# Ge (P6_3/mmc): setting the ionisation energy by varying the thickness of a hydrogen-capped film with (10-10) faces

For Ge (P6_3/mmc), the thickness of a hydrogen-capped film with (10-10) faces is sought at which the ionisation energy comes to 4.78 eV (within 0.03 eV). Calculations with PBE in VASP were used for this. Prior to these calculations, the geometries were relaxed using another method, PBEsol. Only a fixed set of settings can be used for the runs, namely 3.5, 6.9, 10.4 and 13.9 Å.

A first calculation was made at 13.9 Å, giving 4.21 eV. The first run was made at an extreme of the available settings, and its result was too low. Only settings on one side therefore remain, so 6.9 Å was tried next. This gave 4.45 eV. Moving in the same direction, a run at 3.5 Å was made, since the last step did not go far enough. It yields 4.79 eV. That lies within the tolerance, and no further runs were needed.

The table below lists every run mentioned above, in the sequence in which the runs were made.

| thickness (Å) | ionisation energy (eV) |
|---|---|
| 13.9 | 4.21 |
| 6.9 | 4.45 |
| 3.5 | 4.79 |